### Searching among crystals that contain ruthenium for a prescribed degree of spin polarisation near the Fermi level

Calculations with r2SCAN in the unnamed code are performed on one candidate at a time to find which of 9 crystals that contain ruthenium has a degree of spin polarisation near the Fermi level of 12.0 %, within 3.0 %. The calculations were carried out on structures that had already been relaxed with PBEsol.

For all candidates the mean atomic mass is available beforehand, as given below.

| candidate | structure | mean atomic mass (u) |
|---|---|---|
| Cr3RuAs4 | P2/m | 69.6 |
| Al2RuBiO6 | R3 | 46.0 |
| Sr2ZrRuO6 | I4/m | 46.4 |
| TaRuO4 | Cmmm | 57.7 |
| Mn3PtRu2Sb3 | P3m1 | 103.0 |
| CoRu2Sn | Heusler | 94.9 |
| Fe2NiRu | P4/mmm | 67.9 |
| CoCu2Ru | P3m1 | 71.8 |
| BaRuO3 | cubic perovskite | 57.3 |

In earlier results for crystals that contain ruthenium, crystals with a higher mean atomic mass were mostly found to have a lower degree of spin polarisation near the Fermi level, and this was taken into account in choosing the next candidate.

The search is begun with BaRuO3, giving 51.7 %. The value is too high, and CoCu2Ru, having a higher mean atomic mass of 71.8 u, is therefore examined. It gives 16.7 %. This result is too high, so a crystal with a higher mean atomic mass is taken next: CoRu2Sn, with a mean atomic mass of 94.9 u. It gives 60.3 %. The rule of thumb is not borne out by CoRu2Sn, whose result lies further from the target. Factors other than the mean atomic mass are evidently involved, and further candidates are calculated. To lower the result, a crystal with a higher mean atomic mass is selected: Mn3PtRu2Sb3 (103.0 u). Its calculation yields 12.4 %. This crystal is therefore the one that was sought, and the search was concluded after four runs.